Objective: the biaxial strain in the (0001) plane at which FeNi4Pt (P3m1) has a density of states near the Fermi level of 1.373 states/eV per atom, to within 0.004 states/eV per atom. Method: PBEsol as implemented in Quantum ESPRESSO 7.5. Calculations are available only at the following settings: -1, -0.5, 0, +0.5 and +1 %.

An initial run at +0.5 % gives 1.413 states/eV per atom. The value exceeds the target, and the direction of change is not yet known. A run at -0.5 % gives 1.371 states/eV per atom. This agrees with the target within the tolerance. The search ends after two runs. An interpolated value of about -0.452 % corresponds to exactly 1.373 states/eV per atom.